# Volume per atom of WSiGe (Cmcm) as a function of strain along [100] under uniaxial stress

At which strain along [100] under uniaxial stress does the volume per atom of WSiGe (Cmcm) come to 14.14 Å³, within 0.02 Å³? Calculations with SCAN in GPAW 26.7.0 give the answer. Keep in mind that runs exist for -1.6, -0.8, 0, +0.8 and +1.6 % only.

A first calculation at 0 % yields 14.05 Å³. At this point the result is too low. It is known that stretching a crystal usually gives it more volume. The search therefore continues with +0.8 %, and the value becomes 14.13 Å³. With this result the target of 14.14 Å³ is met, and the search ends.